## Search for the biaxial strain in the (10-10) plane that gives GaIn3O6 (R32) the wanted band gap

The aim is to find the biaxial strain in the (10-10) plane at which GaIn3O6 (R32) has a band gap of 1.10 eV (within 0.01 eV), using PBEsol calculations carried out with VASP 6.6.1. Runs are restricted to 0, +0.75, +1.5 and +2.25 %.

A value of 1.31 eV is obtained in the first run, at 0 %.

The first run was made at one end of the available range, and its result was too high. Only settings on one side of it therefore remain, and the next run uses +1.5 %, which gives 1.18 eV.

The linear estimate based on the last two runs is about +2.42 %. Running at the nearest available setting, +2.25 %, yields 1.10 eV.

That is close enough to 1.10 eV, and the search concludes after three runs.

For reference, the runs discussed above are summarized below in chronological order.

| strain (%) | band gap (eV) |
|---|---|
| 0 | 1.31 |
| 1.5 | 1.18 |
| 2.25 | 1.10 |